The question is at which strain along [0001] under uniaxial stress the band gap of ScInCdO4 (R3m) reaches 1.29 eV, within 0.01 eV. We answer it with RPBE calculations in SIESTA 5.4.2. The structures used here were first relaxed with PBE. The tabulated values were then calculated on those fixed structures. Keep in mind that the calculations are available at -1.5, 0, +1.5 and +3 % and at no other settings.

Starting at 0 %, we obtain 1.34 eV.

That is too high, and a single run does not tell us which way to move. A second run at +1.5 % gives 1.29 eV.

That meets the target within the tolerance, which ends the search after two runs.